## Finding the pressure that gives KNaO (half-Heusler) a chosen lattice parameter a

We want the pressure at which KNaO (half-Heusler) has a lattice parameter a of 5.5884 Å, within 0.0300 Å. To find it, runs are made with PBE in GPAW 26.7.0. A run may be requested at 0, 5, 10, 15 and 20 GPa, but not at any other setting.

At 0 GPa, the starting point, the result is 6.0994 Å.
The current value is too high. It is known that pressure usually shortens the lattice parameters, so the appropriate next step is 5 GPa, for which the value is 5.8691 Å.
A straight line through the last two runs reaches the target at about 11.1 GPa. The nearest available setting is 10 GPa, which gives 5.7172 Å.
From the last two runs, a linear estimate places the target near 14.2 GPa. The run at 15 GPa, the nearest available, yields 5.6027 Å.
With 5.6027 Å at 15 GPa, the result is close enough to 5.5884 Å, and the search ends after four runs.